Calculations with PBEsol, performed with VASP 6.6.1, are used to establish at which share of Bi replaced by Sb the volume per atom of CdSnBi2 (I-42d) comes to 37.10 Å³ within 0.20 Å³. The settings open to calculation are restricted to 0, 25, 50, 75 and 100 %.

At 50 %, the first run yields 35.76 Å³. Because the value is too low and the direction of the required change is not yet known, a second calculation is performed at 0 %. The result is 37.49 Å³. Since the target falls between the values obtained at 0 % and 50 %, a run at 25 %, which lies between these settings, follows. The result is 36.51 Å³. Although the results for the neighbouring settings 0 % and 25 % lie on either side of the target of 37.10 Å³, both fall outside the tolerance. The best available result is therefore that for 0 %, namely 37.49 Å³. If the result is assumed to vary linearly between 0 % and 25 %, the target corresponds to about 10 %.

For reference, the runs are summarised below in the sequence in which they were made.

```
share replaced (%),volume per atom (Å³)
50,35.76
0,37.49
25,36.51
```